This section determines the pressure for which the band gap of InSb (zinc blende) is 1.25 eV within 0.05 eV. All runs use PBEsol0 in PySCF 2.15.1. All structures used here had previously been relaxed with PBEsol. Runs are available at 0, 2, 4, 6 and 8 GPa and at no intermediate or further settings.

The run at 6 GPa is the first and gives 1.48 eV. Because the value is too high and one point does not give the direction, the next run is at 8 GPa. The result is 1.67 eV. A linear estimate from the last two results gives about 3.6 GPa. The closest setting that can be used is 4 GPa, and it gives 1.27 eV. Since this is close enough to 1.25 eV, the search is complete.

The table below records each of the runs described above in the sequence in which they were carried out.

```
pressure (GPa)  band gap (eV)
6                        1.48
8                        1.67
4                        1.27
```